For GaB3PN3 (Pmm2), the volume per atom should come to 9.803 Å³, within 0.100 Å³, and the task is to find the pressure that does this. Calculations are made with GFN1-xTB in tblite. For reference, the settings that can be run are 0, 2, 4 and 8 GPa. Values in between cannot be computed directly.

At 0 GPa the result is 11.995 Å³. The value so far is too high. Since pressure lowers the volume per atom, the next run moves to 2 GPa, which gives 10.851 Å³. A linear estimate from the last two points puts the target near 3.8 GPa. I run at 4 GPa, the closest setting, and get 10.382 Å³. A straight line through the last two runs reaches the target at about 6.5 GPa. The nearest available setting is 8 GPa, which gives 9.842 Å³. That is close enough to the target of 9.803 Å³, and the search stops after four runs.